## Searching crystals of two elements for a given minimum direct gap

One candidate at a time, rSCAN calculations in VASP give the minimum direct gap of 13 crystals of two elements until one reaches 1.172 eV, within 0.200 eV.

For each candidate, earlier calculations have already given the formation energy:

```
candidate,formation energy (eV/atom)
BaTe (rock salt),-2.089
SiO2 (rutile),-2.936
Al2O3 (R3m),-3.293
SnO2 (Pbca),-1.909
MgSe (wurtzite),-1.477
CdS2 (Pa-3),-0.488
GeTe (R3m),-0.034
MgSe (rock salt),-1.457
SiGe (R-3m),0.017
MgSe (zinc blende),-1.472
AlSb (wurtzite),-0.266
SiO2 (Ima2),-3.058
ZnSe (zinc blende),-0.844
```

For crystals of two elements, a higher formation energy has mostly come with a smaller minimum direct gap in earlier results, and the choice uses this. MgSe (rock salt) comes first, with a minimum direct gap of 3.383 eV. Too high. A crystal with a higher formation energy comes next: AlSb, at -0.266 eV/atom. It gives 1.352 eV. With this result, the crystal sought is identified.